The task is to find the biaxial strain in the (10-10) plane at which HfFe6Ge6 (P6/mmm) has a mean nearest-neighbour distance of 2.4483 Å, within 0.0020 Å. Calculations with PBEsol in GPAW provide the answer. For this task, you pick your runs from -2.4, -1.6, -0.8 and 0 % and from nothing else.

A first calculation at 0 % gives 2.4786 Å. So far the result is too high. We know that stretching a crystal usually moves its atoms apart. This tells us which side to search, and the next run uses -0.8 %, which gives 2.4626 Å. A straight line through the last two runs reaches the target at about -1.51 %. The nearest available setting is -1.6 %, which gives 2.4472 Å. This lies within the tolerance, so the search stops.